# A survey of films with (11-20) faces for a chosen density of states near the Fermi level

The question here is which of 11 films with (11-20) faces has a density of states near the Fermi level of 0.930 states/eV per atom, within 0.030 states/eV per atom, with the density of states near the Fermi level calculated for one candidate at a time at the PBEsol level in GPAW. For each of the candidates, the mean nearest-neighbour distance has already been calculated in earlier work, and these values are collected in the table below.

| candidate | crystal structure | film | mean nearest-neighbour distance (Å) |
|---|---|---|---|
| ZrHfC2(11-20) | R-3m | 9.8 Å | 2.220 |
| AlCu(11-20) | WC type | 9.7 Å | 2.486 |
| Ca2MgScSi2(11-20) | – | 9 Å, Sc at the surface | 2.779 |
| Ti3Ni2(11-20) | – | 7 Å, Ni at the surface | 2.370 |
| Al(11-20) | hcp | 11.4 Å | 2.758 |
| AlB2(11-20) | P6/mmm | 10.5 Å | 1.914 |
| Ba2N(11-20) | R-3m | 9.9 Å | 2.531 |
| MgGeAsP(11-20) | R3m | 6.0 Å | 2.395 |
| In3Pd2(11-20) | P-3m1 | 9.1 Å | 2.712 |
| AuPd(11-20) | – | 8 Å, Au at the surface | 2.702 |
| Si2C(11-20) | P3m1 | 8.0 Å | 1.944 |

Earlier results for films with (11-20) faces point to a common trend: where the mean nearest-neighbour distance is larger, the density of states near the Fermi level is mostly higher as well. This relation guided the choice of candidates.

The first candidate is AlCu(11-20), whose density of states near the Fermi level comes out as 0.293 states/eV per atom.

The value lies below the target, which points to a candidate whose mean nearest-neighbour distance is larger. For Ca2MgScSi2(11-20), with 2.779 Å, the result is 0.940 states/eV per atom.

This value matches the target of 0.930 states/eV per atom within the tolerance, so this crystal is the one sought.